The target is a band gap of 1.8 eV with a tolerance of 0.2 eV, among 13 crystals that contain sodium. Calculations use PBEsol in VASP 6.6.1, one candidate at a time.

Known formation energies from earlier calculations, one per candidate:

| candidate | formation energy (eV/atom) |
|---|---|
| Na2ZnSe2 (Ibam) | −0.909 |
| KNaCr2F8 (Immm) | −2.652 |
| NaTi2BiO6 (I-42m) | −2.505 |
| NaLiCl2 (Amm2) | −1.778 |
| Na6InAuS4 (R-3) | −0.735 |
| NaCuO4 (Amm2) | −0.076 |
| Na4MgCu (I422) | 0.176 |
| NaNi2 (cubic Laves) | 0.314 |
| Na3Cl2F (I4/mmm) | −2.056 |
| NaSb3H2O9 (P-1) | −1.323 |
| NaLi3S2 (Pn-3m) | −1.215 |
| BaNaBi (P-62m) | −0.785 |
| NaLaZr2O6 (I-42m) | −3.265 |

The choice follows a trend from earlier results for crystals that contain sodium: where the formation energy is higher, the band gap is mostly smaller.

The first calculation, for Na4MgCu, gives a band gap of 0.0 eV.

The result lies below the target. A crystal with a lower formation energy comes next, Na2ZnSe2 (−0.909 eV/atom), and gives 1.8 eV.

With this result, the crystal fits the target of 1.8 eV, and no further candidates are needed. The search took two runs.